I went looking among 14 crystals of four elements for one with a minimum direct gap of 2.56 eV (tolerance 0.10 eV), running SIESTA 5.4.2 with WC on one candidate after another. From earlier calculations, the volume per atom of each candidate is already known:

\begin{tabular}{lrr}
\hline
candidate & structure & volume per atom (Å³) \\
\hline
Hf2TiSiO8 & Pm & 10.7 \\
Al4GaAsP4 & R3m & 21.2 \\
Na2YTe2F & Cmmm & 27.9 \\
BaTi2PbO6 & P4/mmm & 12.3 \\
Zn3GaInO6 & R3m & 11.9 \\
Sc2Ge2Te3S2 & Cm & 25.4 \\
ScAlGa2O6 & C2/m & 10.2 \\
Cu2ZnSnS4 & I-4 & 19.8 \\
BaZr2PbO6 & P4/mmm & 14.5 \\
ZrHf2Pb3O9 & Pmm2 & 14.2 \\
Sr2ZrTiO6 & I4/m & 12.8 \\
Cs2GeSnI6 & P4/m & 43.1 \\
BiSbAs2O10 & P-1 & 14.3 \\
Zn3Cd2Se2S3 & R3m & 23.1 \\
\hline
\end{tabular}

I chose with one rule in mind: for crystals of four elements, earlier results show the volume per atom and the minimum direct gap mostly move in opposite directions, so a larger volume per atom points to a smaller minimum direct gap. I started with Cs2GeSnI6, whose minimum direct gap came out at 0.24 eV. Too low. Next I took Al4GaAsP4, whose volume per atom is smaller (21.2 Å³), and got 1.74 eV. That was too low. I tried Sr2ZrTiO6 next, with a volume per atom of 12.8 Å³, which is smaller, and found 2.66 eV. So this is the crystal I was looking for, and I stopped after three runs.